We look among 11 crystals of space group P-3m1 for one whose effective electron mass equals 0.316 mₑ to within 0.006 mₑ. Each candidate in turn receives a WC calculation in GPAW 26.7.0.

Previous calculations provide the band gap of all candidates, and the following table summarizes them.

| candidate | band gap (eV) |
|---|---|
| BaMg2P2 | 1.053 |
| Sc3C2Cl | 0.394 |
| Ba2NaLiPd2H6 | 1.244 |
| Ca2MgSe3 | 2.074 |
| ScGa2InO6 | 1.957 |
| MgCd2F6 | 3.358 |
| Cd2HgF6 | 1.945 |
| Sc3C2F | 0.345 |
| Ca2MgTe3 | 1.520 |
| Sc3C2Br | 0.448 |
| SrAg2Te2 | 0.794 |

Earlier calculations on crystals of space group P-3m1 reveal a trend: the crystals with a larger band gap mostly show a larger effective electron mass as well. The search follows this trend. We begin with Sc3C2Br, which gives 0.352 mₑ. The value lies above the target. We therefore choose Sc3C2F, with a smaller band gap of 0.345 eV, and obtain 0.285 mₑ. Since the result falls short of the target, the next candidate has a larger band gap. We take Sc3C2Cl (0.394 eV) and find 0.314 mₑ. With this crystal the search reaches its goal. It takes three runs in all.